The question is which of 9 crystals of space group Cm has a maximum zone-centre phonon frequency without LO shift of 758 cm⁻¹ to within 20 cm⁻¹. The maximum zone-centre phonon frequency without LO shift is obtained candidate by candidate from MACE-MPA-0 calculations in MACE. Earlier calculations provide the volume per atom for each of the candidates, which we collect in the table below.

```
candidate,volume per atom (Å³)
Ga12BiSb4AsP6,24.95
MgInAgSe3,28.42
GaIn3N4,14.94
GaIn5As5N,25.99
Y3AlSi6N8O6,11.71
FePd3B4,10.23
Zr3Ti3CrN7,10.70
Ti3NbO8,12.84
AlGa4As5,23.58
```

Since earlier results for crystals of space group Cm show that a larger volume per atom mostly comes with a lower maximum zone-centre phonon frequency without LO shift, we choose the next candidate with this in mind.

1. We start with Ti3NbO8 and obtain a maximum zone-centre phonon frequency without LO shift of 706 cm⁻¹.
2. That is too low, so the next candidate should have a smaller volume per atom: Zr3Ti3CrN7, with 10.70 Å³, which gives 537 cm⁻¹.
3. With Zr3Ti3CrN7, the value moved away from the target instead of towards it, which shows that the volume per atom is not the only factor. We continue the search. Since the result is below the target, we turn to a crystal with a smaller volume per atom, namely FePd3B4 (10.23 Å³). It gives 756 cm⁻¹.

This crystal satisfies the target of 758 cm⁻¹, which ends the search.